Selecting from films that contain oxygen by electron affinity

The aim is to find which of 13 films that contain oxygen has an electron affinity of 3.41 eV, to within 0.10 eV. The electron affinity is calculated for one candidate at a time with PBEsol+D3(BJ) in SIESTA 5.4.2. Previously calculated values of the band gap are as follows for each candidate.

<table>
<tr><th>candidate</th><th>crystal structure</th><th>film</th><th>band gap (eV)</th></tr>
<tr><td>Mg4ZnO5(001)</td><td>Immm</td><td>14.8 Å</td><td>1.858</td></tr>
<tr><td>La3Ga3S2O7(100)</td><td>–</td><td>8 Å, S at the surface</td><td>1.565</td></tr>
<tr><td>MgO(110)</td><td>rock salt</td><td>10.5 Å</td><td>2.087</td></tr>
<tr><td>LaGaO3(100)</td><td>–</td><td>8 Å, O at the surface</td><td>2.539</td></tr>
<tr><td>ZnCdO2(100)</td><td>Pmn2_1</td><td>5.1 Å</td><td>1.028</td></tr>
<tr><td>LaOF(0001)</td><td>R-3m</td><td>20.1 Å</td><td>4.105</td></tr>
<tr><td>CaSO4(110)</td><td>F-43m</td><td>6.0 Å</td><td>5.404</td></tr>
<tr><td>KClO3(010)</td><td>P2_1/m</td><td>11.2 Å</td><td>4.628</td></tr>
<tr><td>Si3GeO8(100)</td><td>Cmmm</td><td>9.1 Å</td><td>2.740</td></tr>
<tr><td>La3Ga3Se2O7(100)</td><td>–</td><td>8 Å, Se at the surface</td><td>0.943</td></tr>
<tr><td>ZnO(100)</td><td>P4_2/mnm</td><td>11.0 Å</td><td>1.230</td></tr>
<tr><td>In2O3(0001)</td><td>R-3c</td><td>7.2 Å</td><td>1.734</td></tr>
<tr><td>LuOF(0001)</td><td>R-3m</td><td>18.6 Å</td><td>4.673</td></tr>
</table>

In earlier results for films that contain oxygen, those with a larger band gap have mostly had a smaller electron affinity. This trend, which holds for films that contain oxygen, is used to guide the choice. The search starts with In2O3(0001), which gives 5.52 eV. Since this lies above the target, the next candidate is LaOF(0001), with a larger band gap of 4.105 eV. It gives 1.52 eV. A straight line through the last two results puts the target at a band gap of about 2.985 eV. Of the candidates left, Si3GeO8(100) comes nearest (2.740 eV), and it gives 4.98 eV. Search closed after three runs. On the evidence gathered, the wanted band gap should lie between 2.740 eV and 4.105 eV. None of the candidates not yet calculated falls in that window. Of those calculated, Si3GeO8(100) came nearest, at 4.98 eV.